Using MACE 0.3.16 with MACE-MPA-0, 10 crystals of space group Fm-3m are screened one at a time for a mean nearest-neighbour distance of 2.0551 Å, within 0.0200 Å. For guidance, the table gives the already known mean atomic mass of every candidate.

```
candidate	mean atomic mass (u)
Ca2AgOsO6	47
ZrMnF6	33
BaSrPb2O6	74
La2TiZnO6	49
NaLaTa2O6	62
La2ZrCoO6	52
Ga8P7N	49
PrCd3	120
Ni3Sn	74
SrPb2TeO6	73
```

Guided by earlier results for crystals of space group Fm-3m, where a higher mean atomic mass mostly came with a larger mean nearest-neighbour distance, the search picks candidates accordingly.

Run 1: Ni3Sn, with 2.5655 Å. The value is above target. A lower mean atomic mass should help, so ZrMnF6 (mean atomic mass 33 u) was run next and gives 2.0560 Å. The crystal meets the requirement, so no further candidates are checked. Total: two runs.